## The biaxial strain in the (11-20) plane at which NaNbS2 (P6_3/mmc) has the wanted volume per atom

I looked for the biaxial strain in the (11-20) plane at which the volume per atom of NaNbS2 (P6_3/mmc) hits 17.5 Å³ (tolerance 0.1 Å³), using CHGNet 0.3.0 in the chgnet package. Runs are only available at -3, -1.5, 0, +1.5 and +3 %.

I started at 0 % and got 18.1 Å³. Since stretching a crystal usually gives it more volume and the value so far is too high, −3 % is the next setting to try. It gives 17.5 Å³. That is within the tolerance, so the search stops here.